The question was what share of Mg replaced by Li brings the shear modulus of MgAg (CsCl type) to 18.90 GPa, give or take 0.60 GPa. I searched for the answer with PET-OMAD-S in UPET 0.3.1. I can't choose the setting freely. The runs can be done at 0, 33.3, 66.7 and 100 % and at no other values.

My first run, at 0 %, gave 27.13 GPa.

The value from my first run was too high, and that run had used the last setting available in that direction. That left one side only, so I tried 66.7 % and got 16.45 GPa.

The target lies between the results at 0 % and 66.7 %, so I tried 33.3 %, which is between them. It gave 19.04 GPa.

That falls within the tolerance, so I did not need further runs. It took three runs in all.

From an interpolation between the runs, I'd put the point of exactly 18.90 GPa at roughly 35.1 %.